### Finding the pressure at which H9C14NO (P2_1/c) reaches a target density

The aim was to find the pressure that brings the density of H9C14NO (P2_1/c) to 1.598 g/cm³, within a tolerance of 0.020 g/cm³, on the basis of optPBE-vdW calculations carried out in VASP. Runs can be carried out only at 0, 1.5, 3, 4.5 and 6 GPa, with no intermediate settings.

The first run, at 0 GPa, gives 1.429 g/cm³. It is known that pressure raises the density. As the value reached so far is too low, the search moves to the side this points to, where 1.5 GPa gives 1.560 g/cm³. The value approaches the target but does not yet reach it. Going further, to 4.5 GPa, gives 1.717 g/cm³. Because the target lies between the values found at 1.5 GPa and 4.5 GPa, a run at 3 GPa, between these settings, followed and gave 1.647 g/cm³. Although the target of 1.598 g/cm³ falls between the results for 1.5 GPa and 3 GPa, which are neighbours among the available settings, neither lies within the tolerance. We therefore report 1.5 GPa as the closest setting, with 1.560 g/cm³. A straight line through the two results crosses the target at about 2.2 GPa.